**Screening crystals of space group P6_3/mmc for a target maximum zone-centre phonon frequency without LO shift**

This search covers 9 crystals of space group P6_3/mmc. The target maximum zone-centre phonon frequency without LO shift is 291 cm⁻¹, with a tolerance of 8 cm⁻¹. One candidate at a time is calculated with r2SCAN+D4, using the unnamed code.

For each candidate, earlier calculations provide the mean nearest-neighbour distance. The table collects these values.

```
candidate  mean nearest-neighbour distance (Å)
GaSe                                    2.4439
GaS                                     2.3263
CuInS2                                  2.2401
InCuSe2                                 2.3636
AlAgS2                                  2.3640
GaTe                                    2.5462
AlAuS2                                  2.3209
AlCuS2                                  2.1952
AlN                                     1.8965
```

For crystals of space group P6_3/mmc, earlier results link mean nearest-neighbour distance and maximum zone-centre phonon frequency without LO shift. When the mean nearest-neighbour distance is larger, the maximum zone-centre phonon frequency without LO shift is mostly lower. This guides the search.

First, GaS is calculated. Its maximum zone-centre phonon frequency without LO shift is 366 cm⁻¹. Since the result is too high, the next candidate has a larger mean nearest-neighbour distance. It is AlAgS2, whose mean nearest-neighbour distance is 2.3640 Å. The calculation gives 501 cm⁻¹. Against the rule of thumb, AlAgS2 moved the value away from the target. The mean nearest-neighbour distance is therefore not the only thing that matters. The search proceeds. Since the result is too high, the next candidate has a larger mean nearest-neighbour distance. It is GaTe, whose mean nearest-neighbour distance is 2.5462 Å. The calculation gives 288 cm⁻¹. GaTe meets the target. Its value is 288 cm⁻¹.